Which of 16 crystals that contain rhodium has a density of states near the Fermi level of 0.889 states/eV per atom, to within 0.040 states/eV per atom? To answer this, the density of states near the Fermi level is calculated candidate by candidate with AM05, using VASP 6.6.1.

For every candidate the mean atomic mass is known in advance, and it is given in the table below.

| candidate | mean atomic mass (u) |
|---|---|
| InCuAgRh (Pmmm) | 97 |
| RhIrW6 (Pm-3) | 175 |
| TiAlCuRh (F-43m) | 60 |
| Mn2CoRhGe2 (P-6m2) | 69 |
| MnRh2Ge (Heusler) | 83 |
| Al3NiCuRh (Amm2) | 51 |
| In2Rh (P4/mmm) | 111 |
| PdRh (P4/mmm) | 105 |
| TaNbRhRu5 (Pmm2) | 110 |
| Al3Rh2Ru (P4/mmm) | 65 |
| RhIrMo6 (Pm-3) | 109 |
| PdRhO2 (R-3m) | 60 |
| MnGaRh2 (Heusler) | 83 |
| RhRu (C2) | 102 |
| InRh2Ge3 (Fmm2) | 90 |
| CuRh3 (Pmmm) | 93 |

Among crystals that contain rhodium, a higher mean atomic mass has in earlier results mostly gone together with a higher density of states near the Fermi level. The search uses this to decide which candidate to try. For TiAlCuRh, with which the search opens, the result is 0.818 states/eV per atom. The result is below the target, so we continue with Al3Rh2Ru, a candidate with a higher mean atomic mass (65 u), and obtain 0.271 states/eV per atom. The calculation for Al3Rh2Ru does not follow the rule of thumb and leaves the value further from the target. The mean atomic mass is therefore not the sole factor, and the search continues. Because the last result is too low, we move to PdRh, whose mean atomic mass of 105 u is higher. The calculation yields 1.757 states/eV per atom. The result is above the target, so we continue with Mn2CoRhGe2, a candidate with a lower mean atomic mass (69 u), and obtain 0.705 states/eV per atom. To raise the value toward the target, a crystal with a higher mean atomic mass is chosen next: MnRh2Ge, at 83 u, which gives 0.520 states/eV per atom. Against the expectation, the value for MnRh2Ge lies further from the target, which shows that the mean atomic mass does not determine the outcome by itself. We proceed with the search. Because the last result is too low, we move to RhRu, whose mean atomic mass of 102 u is higher. The calculation yields 0.912 states/eV per atom. The crystal therefore matches the target within the tolerance and is the one the search was looking for.